The question here is at which biaxial strain in the (0001) plane the mean nearest-neighbour distance of Ti2AlN (P6_3/mmc) reaches 2.2684 Å, within 0.0010 Å. We'll answer it with PBE calculations in the unnamed code. Keep in mind that the choices are -2.4, -1.6, -0.8 and 0 %. We can't do a run at any other setting.

We start at 0 % and get 2.2712 Å.

The value so far is too high, and we know that stretching a crystal usually moves its atoms apart. That points us to -0.8 %, which gives 2.2659 Å.

Neither -0.8 % nor 0 % gets within the tolerance of the target, even though 2.2684 Å falls between their results and there is no setting in between. Of the two, -0.8 % comes closest, at 2.2659 Å. Drawing a line between them, we'd expect to reach the target near -0.42 %.